## Adjusting the longitudinal speed of sound of TiNi4SiO8 (F-43m) by share of Ni replaced by Zn

The question for TiNi4SiO8 (F-43m) is at which share of Ni replaced by Zn its longitudinal speed of sound reaches 6.359 km/s, within 0.020 km/s. We answer it with CHGNet 0.3.0 calculations in the chgnet package. The calculations can only be run at the following settings: 25, 50, 75 and 100 %.

The search begins at 25 %, where the value is 6.199 km/s. Since the first run, made at the end of the range, gave a value that was too low, every setting that could raise it lies on the same side. We take 50 % next and find 6.364 km/s. With this value inside the tolerance, the search is complete after two runs.